We ask at which biaxial strain in the (001) plane the density of In2Ni3Sb2 (C2/m) reaches 8.2 g/cm³, within 0.1 g/cm³. We answer this with PBEsol calculations in CP2K. Calculations are available only at -1.5, 0, +1.5 and +3 %.

The first run, at +1.5 %, gives 8.4 g/cm³. The current result is too high. It is known that stretching a crystal usually lowers its density. This points to +3 %, which yields 8.2 g/cm³. This agrees with the target within the tolerance, and the search ends.